Finding a wanted longitudinal speed of sound among crystals that contain palladium

The question is which of 12 crystals that contain palladium has a longitudinal speed of sound of 4.2 km/s, within 0.1 km/s. I calculated the longitudinal speed of sound for one candidate at a time, with PET-OMAD-S in UPET. From earlier calculations we have the volume per atom for each candidate:

<table>
<tr><th>candidate</th><th>structure</th><th>volume per atom (Å³)</th></tr>
<tr><td>ZnAl4Pd</td><td>I422</td><td>15.80</td></tr>
<tr><td>Hg2Pd</td><td>P4/mmm</td><td>21.57</td></tr>
<tr><td>PdPtSnSb</td><td>P3m1</td><td>20.10</td></tr>
<tr><td>PdPtAs4</td><td>P2_1/c</td><td>17.93</td></tr>
<tr><td>InPd2Bi</td><td>Pmn2_1</td><td>19.42</td></tr>
<tr><td>Mg2AgPdSb2</td><td>P-4m2</td><td>21.49</td></tr>
<tr><td>AuPd</td><td>P4/mmm</td><td>15.68</td></tr>
<tr><td>PdPtGe2</td><td>Pmc2_1</td><td>16.00</td></tr>
<tr><td>Ca2AgPd2</td><td>Immm</td><td>21.17</td></tr>
<tr><td>CuPd3</td><td>Cu3Au type</td><td>13.81</td></tr>
<tr><td>PdSeS</td><td>P2_1/c</td><td>20.18</td></tr>
<tr><td>HfAlPd2</td><td>Heusler</td><td>16.02</td></tr>
</table>

The choice was guided by earlier results for crystals that contain palladium. In those, a larger volume per atom mostly came with a lower longitudinal speed of sound.

The search began with PdPtSnSb. That gives 3.9 km/s.

That is too low. So the next candidate has a smaller volume per atom: InPd2Bi, at 19.42 Å³. It gives 3.5 km/s.

The rule of thumb doesn't hold for InPd2Bi. Its result moved away from the target, so volume per atom is not the whole story. Being too low, the value points to a smaller volume per atom. Accordingly, HfAlPd2 (16.02 Å³) is calculated next, giving 4.2 km/s.

So this is the crystal that meets 4.2 km/s.